We search 10 crystals that contain germanium for one with a minimum direct gap of 5.1 eV, within 0.2 eV, computing candidates one by one with HSE03 in VASP. Prior to these calculations, each structure was relaxed using PBEsol.

The table below lists the mean atomic mass of each candidate, which is already known.

```
candidate     structure  mean atomic mass (u)
Si2GeO6              C2                  25.0
Ge3Sn3N8             Pm                  49.0
Zr2SiGeO8          Pmmm                  34.3
TiGeO4            P-3m1                  30.7
SiGeN2O            P2_1                  28.9
Si3Ge3N8             Pm                  29.6
TiNiGe     half-Heusler                  59.7
HfNiGe     half-Heusler                 103.3
SiGe              P-3m1                  50.4
GeSnTe2              Cm                 111.6
```

The choice is guided by earlier results for crystals that contain germanium: where the mean atomic mass is higher, the minimum direct gap is mostly smaller.

1. A first run on Ge3Sn3N8 yields 1.9 eV.
2. Since the result falls short, the next pick has a lower mean atomic mass: Si2GeO6 at 25.0 u, yielding 6.6 eV.
3. The linear estimate from the last two results is a mean atomic mass of about 32.7 u. Zr2SiGeO8, with 34.3 u, is nearest among those left and gives 2.8 eV.
4. A linear estimate based on the last two results gives a mean atomic mass of about 28.7 u. Of the remaining crystals, SiGeN2O is closest at 28.9 u, and its result is 5.1 eV.

The search is therefore over: this crystal meets 5.1 eV.